## Searching crystals that contain hafnium for a specified bulk modulus

The task is to find which of 9 crystals that contain hafnium has a bulk modulus of 250.2 GPa, within 6.0 GPa. The bulk modulus is calculated for one candidate at a time with PET-OMat-S in UPET. The candidates and their formation energy, known from earlier calculations, are as follows.

| candidate | structure | formation energy (eV/atom) |
|---|---|---|
| Rb2HfCdTe4 | P-6m2 | -0.58 |
| Zr2HfSi3N8 | P1 | -1.18 |
| MgHf2IN3 | P4/mmm | -1.32 |
| Hf8N5 | P-4m2 | -1.43 |
| Hf3Mn | P4/mmm | -0.05 |
| HfTaNb4N6 | P3m1 | -1.07 |
| HfVN2 | P-3m1 | -1.15 |
| Hf4CN3 | Pm-3m | -1.64 |
| HfTiSi2Ge2 | P2 | -0.44 |

For crystals that contain hafnium, earlier results indicate that the bulk modulus is mostly lower where the formation energy is higher. This trend is used to select the next candidate. The first candidate is Rb2HfCdTe4, with a calculated bulk modulus of 14.7 GPa. This is below the target, so a crystal with a lower formation energy is taken next: Hf4CN3, with a formation energy of -1.64 eV/atom. It gives 252.8 GPa. This meets the target within the tolerance, and the crystal sought is thus identified.